**Adjustment of the transverse strain of SiO2 (P6_222) by variation of the strain along [0001] under uniaxial stress**

It is to be determined at which strain along [0001] under uniaxial stress a transverse strain of −0.67 % ± 0.07 % is obtained for SiO2 (P6_222). PET-OMat-S+D3(BJ) calculations are run in UPET for this. Runs may be carried out at -1.6, -0.8, +0.8 and +1.6 %, and at no other settings.

The first run is made at −1.6 %, and 0.66 % is obtained.

It is known that a crystal that is stretched in one direction usually shrinks across it. With the current value too high, the search was therefore moved to +0.8 %, which gave −0.35 %.

From a straight line through the last two results, the target is expected near +1.56 %. The run is made at +1.6 % and gives −0.69 %.

−0.69 % at +1.6 % is within the tolerance, so the target is met.